Using r2SCAN+D3(BJ)-ATM in the unnamed code, we looked for the share of Zr replaced by Hf at which the formation energy of ZrO2 (Pca2_1) comes to -3.7747 eV/atom, allowing a deviation of 0.0030 eV/atom. The available runs are restricted to 0, 25, 50, 75 and 100 %, and intermediate settings were not computed.

The search began at 75 %, where the value is -3.8022 eV/atom. The value is below the target, but a single run gives no direction, so we tried 50 % next and obtained -3.7896 eV/atom. From a straight line through the two latest points, the target should lie at about 20 %. The closest setting, 25 %, gives -3.7768 eV/atom. This is within the tolerance, which ends the search after three runs.